## Reaching a set minimum direct gap in GeSnF4 (P2_1) by changing the pressure

Target: a minimum direct gap of 4.010 eV for GeSnF4 (P2_1), with a tolerance of 0.009 eV. We vary the pressure and calculate each case with rVV10 in the unnamed code. Only 0, 1, 2 and 3 GPa are possible settings for a run here.

At 0 GPa the result is 4.075 eV.

The first run used an end of the available range and gave a value above the target. Only settings on one side remain, so 1 GPa is run next. It gives 4.006 eV. That is within the tolerance, so the search stops here.